Which of 9 crystals that contain magnesium has an effective electron mass of 0.63 mₑ, within 0.03 mₑ? The effective electron mass is calculated one candidate at a time with LDA in VASP 6.6.1. Earlier calculations give the minimum direct gap for each candidate. These values are listed below.

| candidate | minimum direct gap (eV) |
|---|---|
| MgZnSe2 (P3m1) | 1.58 |
| Ca2MgO3 (P-3m1) | 4.50 |
| MgGe2SnN4 (Cm) | 1.42 |
| MgTiBi2O6 (R3) | 2.60 |
| Mg2Sc2AlGaO8 (Pm) | 3.86 |
| MgCdPI (P3m1) | 0.33 |
| MgGeS3 (R-3) | 0.97 |
| MgZn4PbS6 (R3m) | 1.16 |
| Mg2AsI (P3m1) | 0.72 |

For crystals that contain magnesium, a larger minimum direct gap mostly goes with a larger effective electron mass. The choice of candidate follows this. The first candidate is MgZnSe2. Its effective electron mass comes out at 0.13 mₑ. The value is below the target, so we pick a larger minimum direct gap. Mg2Sc2AlGaO8 has 3.86 eV and gives 0.46 mₑ. The result falls short of the target. We move to Ca2MgO3, with a larger minimum direct gap of 4.50 eV, and get 0.63 mₑ. This crystal matches the target. No further candidates are needed.